### Biaxial strain in the (0001) plane needed for a target mean nearest-neighbour distance in MgZnSn2O6 (R3)

Target: mean nearest-neighbour distance of MgZnSn2O6 (R3) at 2.057 Å ± 0.002 Å. Variable: biaxial strain in the (0001) plane. Method PBEsol, program VASP 6.6.1. Runs are available only at 0, +1.2, +2.4 and +3.6 %.

The first calculation, at 0 %, gives 2.038 Å. +2.4 % was chosen next because stretching a crystal usually moves its atoms apart and the value so far is too low. It gives 2.062 Å.

Target lies between the results at 0 % and +2.4 %. Next run at +1.2 %: 2.050 Å. The two neighbouring settings +1.2 % and +2.4 % bracket the target of 2.057 Å, yet both results are outside the tolerance, so the search stops here. Nearest result: 2.062 Å, for +2.4 %. Linear estimate of where the target would be reached: +1.9 %.